Which of 12 crystals that contain palladium has an elastic constant C33 of 125 GPa, to within 7 GPa? To answer this, candidates are calculated one after another with MACE-MPA-0, using MACE. The candidates and their volumes per atom, as known from earlier calculations, are summarised below.

```
candidate    structure  volume per atom (Å³)
PrPd2Sb2        I4/mmm                  23.0
LaPdBiSb        P4/nmm                  27.0
CuPdIr4         P4/mmm                  16.9
Cu2Ag3PdSn2        R3m                  17.3
Ti4Pd3Ir        P4/mmm                  15.6
Pd2Pt3            R-3m                  15.5
Co3Pd2Si10        C2/m                  14.2
SrPd4O8           R-3m                  15.6
InAgAuPd          R-3m                  18.1
FeNi2Pd         I4/mmm                  12.4
NiAuPd2Ge2       P-6m2                  15.3
Zn2Ni3Pd3N2       P4mm                  12.4
```

Among crystals that contain palladium, earlier results indicate that a larger volume per atom mostly goes with a lower elastic constant C33. The selection of candidates is guided accordingly.

The first candidate is FeNi2Pd, whose elastic constant C33 comes out as 269 GPa. Because the result is too high, a candidate with a larger volume per atom followed, namely InAgAuPd with 18.1 Å³. The calculated value is 178 GPa. A linear estimate from the last two results suggests a volume per atom of roughly 21.4 Å³. The closest remaining candidate is PrPd2Sb2, with 23.0 Å³, whose calculation yielded 123 GPa. As this agrees with the target of 125 GPa, the crystal in question is the one sought, found after three runs.